## Finding the strain along [001] under uniaxial stress at which TaW3C2N2 (Cm) reaches a target volume per atom

I search for the strain along [001] under uniaxial stress that brings the volume per atom of TaW3C2N2 (Cm) to 10.41 Å³ ± 0.01 Å³, calculating with PBEsol in VASP 6.6.1. The settings I can compute are limited to -1.6, -0.8, 0, +0.8 and +1.6 %.

The first run, at +0.8 %, gives 10.37 Å³. Result so far: too low. It is known that stretching a crystal usually gives it more volume, which points to +1.6 %. That run gives 10.42 Å³. This meets the target within the tolerance, which ends the search after two runs. Between the runs, an interpolation puts the exact value of 10.41 Å³ at about +1.440 %.